Share of Al replaced by Ga as a control on the lattice parameter c of Al2PN (P3m1)

Using PET-OMAD-S in UPET, we look for the share of Al replaced by Ga that brings the lattice parameter c of Al2PN (P3m1) to 5.848 Å, allowing a tolerance of 0.002 Å. It should be kept in mind that the calculations were restricted to 0, 25, 50, 75 and 100 %.

Starting at 50 %, the result is 5.830 Å.

As the result is too low and the direction of change is not yet known, a second calculation at 75 % follows, giving 5.838 Å.

The direction was correct, though the step was not large enough. At 100 %, further on, the value is 5.847 Å.

This meets the target of 5.848 Å within the tolerance, which concludes the search after three runs.

Taken together, the runs described above are shown in the table that follows, in the order they were completed.

| share replaced (%) | c (Å) |
|---|---|
| 50 | 5.830 |
| 75 | 5.838 |
| 100 | 5.847 |